Finding the biaxial strain in the (001) plane that gives InCo2Ni (I4/mmm) the wanted maximum atomic spin moment

To find out at which biaxial strain in the (001) plane the maximum atomic spin moment of InCo2Ni (I4/mmm) equals 1.424 μB within 0.006 μB, a series of PBE runs was made in SIESTA 5.4.2. The available runs cover -1.2, 0, +1.2 and +2.4 %, and nothing in between or beyond.

The first run, at +2.4 %, gives 1.378 μB.

At the end of the range, the first run gave a value that is too low. That leaves settings on one side only. Next is 0 %, which gives 1.463 μB.

The last two points, joined by a straight line, hit the target at about +1.1 %. At +1.2 %, the nearest setting on offer, the result is 1.425 μB.

That counts as a match for the target, and the search ends here after three runs.